This section searches 14 crystals of space group P-6m2 for one whose density equals 7.06 g/cm³, allowing a deviation of 0.40 g/cm³. Each candidate is calculated separately in VASP with PBE.

The mean atomic mass of each candidate is already known and is listed in the following table.

| candidate | mean atomic mass (u) |
|---|---|
| HfTa5N6 | 97.3 |
| In3Pd8Sb | 109.8 |
| FeCo9 | 58.6 |
| HfAlN2F | 50.5 |
| CoCuPt2 | 128.2 |
| AgAu4Sb | 169.6 |
| Co3Rh | 69.9 |
| Pd2SnBi | 135.1 |
| Pd4SiGe | 87.7 |
| Nb3AlN4 | 45.2 |
| MoSnBr2N2 | 67.1 |
| MoTeBr2N2 | 68.6 |
| PdRu4Si | 89.8 |
| Na2VZnO4 | 28.3 |

Among crystals of space group P-6m2, a higher mean atomic mass has generally been found to accompany a higher density in earlier results. The selection of candidates is guided accordingly.

For FeCo9, the first crystal considered, the density comes out as 8.94 g/cm³. Since the result exceeds the target, the next candidate is chosen with a lower mean atomic mass. This is Nb3AlN4, with a mean atomic mass of 45.2 u, and its calculation yields 7.15 g/cm³. As this value is within the tolerance of the target, the search is concluded, and this crystal is the one sought.